# Selecting a crystal by band gap from among crystals of space group I-42m

This workflow searches 8 crystals of space group I-42m for a band gap of 0.446 eV, accepting results within 0.100 eV. Each candidate is calculated in turn with LMBJ in VASP. These calculations start from structures that had already been relaxed with r2SCAN. Below, the candidates are listed together with their mean atomic mass, which is known beforehand.

```
candidate	mean atomic mass (u)
Li2GaInS4	40.83
GaInCu2S4	54.98
CdCu2GeTe4	102.82
GaInAu2S4	88.34
Zn2AlAgO4	41.20
GaInAg2S4	66.07
Zn2AlAgS4	49.23
MgCu2GeTe4	91.80
```

Among crystals of space group I-42m, a higher mean atomic mass has mostly gone with a smaller band gap in earlier results. The search uses this to decide which candidate to try.

First, CdCu2GeTe4 is calculated, giving 0.314 eV.

The result lies below the target. We therefore move to a lower mean atomic mass and try GaInAu2S4 (88.34 u), which gives 0.461 eV.

This crystal meets the target of 0.446 eV, which concludes the search after two runs.